The target is a band gap of 1.480 eV (within 0.020 eV) for CaZnO2 (P-4m2). Calculations with RPBE+D3+U in VASP locate the required biaxial strain in the (001) plane. Crystal structures were relaxed beforehand with PBEsol. The accessible settings are limited to -1.5, -0.75, 0, +0.75 and +1.5 %.

A first calculation at 0 % returns 1.731 eV.

This is too high, and one run does not indicate the direction, so a second run at +0.75 % follows. It gives 1.611 eV.

From a straight line through the two latest results, the target lies near +1.57 %. We use +1.5 %, the closest setting, and obtain 1.483 eV.

The result agrees with the target of 1.480 eV within the tolerance, and the search is complete.